A search among crystals of two elements for a chosen longitudinal speed of sound

The question was which of 11 crystals of two elements has a longitudinal speed of sound of 3.971 km/s, within 0.100 km/s. The longitudinal speed of sound had to be calculated with CHGNet 0.3.0 in the chgnet package for one candidate at a time. Earlier calculations provide the mean nearest-neighbour distance for all of the candidates, which I list here.

```
candidate	structure	mean nearest-neighbour distance (Å)
GeTe	rock salt	3.006
CdAg	WC type	2.977
MnPt3	Cu3Au type	2.783
HfN	rock salt	2.266
ZnO	rock salt	2.165
CuCl	wurtzite	2.325
YZn	CsCl type	3.107
WSi2	P6_222	2.558
FeNi	P4/mmm	2.486
Ta3Mo	P4/mmm	2.839
NbN	I4_1md	2.245
```

To choose the next candidate, I relied on earlier results for crystals of two elements: those with a larger mean nearest-neighbour distance mostly show a lower longitudinal speed of sound. I began with CdAg, whose longitudinal speed of sound came out as 2.675 km/s. The result being too low, the next candidate was MnPt3, which has a smaller mean nearest-neighbour distance (2.783 Å). It gave 3.224 km/s. From a linear estimate through the last two results, a mean nearest-neighbour distance of about 2.519 Å would be needed. The nearest candidate left was FeNi, at 2.486 Å, giving 4.118 km/s. The last two results, taken on a straight line, point to a mean nearest-neighbour distance of about 2.535 Å. With 2.558 Å, WSi2 comes nearest of the remaining candidates, and its result was 4.008 km/s. This is the crystal sought. The search took four runs in total.